Finding the strain along [110] under uniaxial stress at which BaTiO3 (cubic perovskite) reaches a set volume per atom

For BaTiO3 (cubic perovskite) I look for the strain along [110] under uniaxial stress that brings the volume per atom to 13.26 Å³, give or take 0.01 Å³, using PW91+U in VASP. My calculations are restricted to -0.5, 0, +0.5 and +1 %, so the answer has to come from those runs.

I start at +0.5 %, which gives 13.34 Å³. The last result is too high, and stretching a crystal usually gives it more volume. I therefore chose 0 % as the next setting. Result: 13.30 Å³. Drawing a straight line through the last two results, I expect the target near -0.50 %. I run the closest setting, -0.5 %, and get 13.27 Å³. Close enough to 13.26 Å³. I stop the search after three runs.